### Screening films with (001) faces that contain germanium by net spin moment per atom

We calculate the net spin moment per atom of 8 films with (001) faces that contain germanium one after the other with PBEsol in VASP, until a value lies within 0.02 μB of 0.63 μB.

The table below lists the mean nearest-neighbour distance of every candidate, taken from earlier calculations.

```
candidate,crystal structure,film,mean nearest-neighbour distance (Å)
CoRuSiGe(001),P2_1,4.7 Å,2.318
MgMn2GaGe2(001),–,"13 Å, Ga at the surface",2.571
MgMn2CdGe2(001),–,"13 Å, Cd at the surface",2.562
CrGe(001),P2_13,4.7 Å,2.262
MgMn2AlGe2(001),–,"13 Å, Al at the surface",2.564
CrGeTe2(001),Pnnm,8.1 Å,2.719
MgMnGe(001),–,"13 Å, Mg at the surface",2.556
MnAlGe(001),P4/nmm,17.5 Å,2.539
```

Earlier results show a trend for films with (001) faces that contain germanium. Those whose mean nearest-neighbour distance is larger mostly have a larger net spin moment per atom, and this guides the selection.

The search begins with CrGe(001), which gives 0.00 μB.

That is too low, so a crystal with a larger mean nearest-neighbour distance comes next: MgMn2CdGe2(001), with a mean nearest-neighbour distance of 2.562 Å. It gives 0.66 μB.

From a straight line through the last two points, the target lies at a mean nearest-neighbour distance of about 2.548 Å, so MgMnGe(001), the nearest remaining candidate at 2.556 Å, is next and gives 0.64 μB.

With this result the crystal in question is found, after three runs.